**Searching crystals of space group Cmcm that contain fluorine for a target volume per atom**

Target: a volume per atom of 15.9 Å³, within 0.1 Å³. The candidates are 11 crystals of space group Cmcm that contain fluorine. Their volume per atom is calculated one by one with PBE+U in VASP 6.6.1. The mean atomic mass needs no calculation here. The known values are listed below.

| candidate | mean atomic mass (u) |
|---|---|
| CsHfFeF7 | 50.02 |
| KHfNiF7 | 40.93 |
| CsHfNiF7 | 50.31 |
| NiSnSbF7 | 43.21 |
| NiRhF5 | 36.66 |
| MnGaF5 | 31.38 |
| CsTiCoF7 | 37.27 |
| RbHfNiF7 | 45.56 |
| CsKMnF6 | 37.88 |
| RbZrCoF7 | 36.86 |
| KZrNiF7 | 32.20 |

Earlier results for crystals of space group Cmcm that contain fluorine show a trend. Those with a higher mean atomic mass mostly have a larger volume per atom. This guides the choice. The rule applies only to crystals of space group Cmcm that contain fluorine.

A first calculation for KHfNiF7 gives 14.5 Å³. The value falls short. A higher mean atomic mass should help. CsHfFeF7 has 50.02 u and gives 15.9 Å³. This crystal is the one sought. The search ends.